### Adjusting share of Ga replaced by In to reach a set lattice parameter b for GaSe (single layer)

Objective: a lattice parameter b of 22.96 Å ± 0.10 Å for GaSe (single layer), reached by adjusting the share of Ga replaced by In. Method: PET-OMAD-S, run in UPET 0.3.1. No settings other than 0, 33.3, 66.7, 83.3 and 100 % can be run.

A first run at 100 % gives a value of 24.21 Å.

Setting 83.3 % was chosen next. The first run, at the end of the available range, had given a value above the target, which leaves only settings on one side. The run with 83.3 % gives 24.00 Å.

By a linear estimate the target lies at about 1 %. The nearest setting, 0 %, is run next and gives 22.15 Å.

The last two runs, joined by a straight line, point to roughly 36 %. Run at 33.3 %: 23.02 Å.

The search ends here, since the result is close enough to the target. Total: four runs.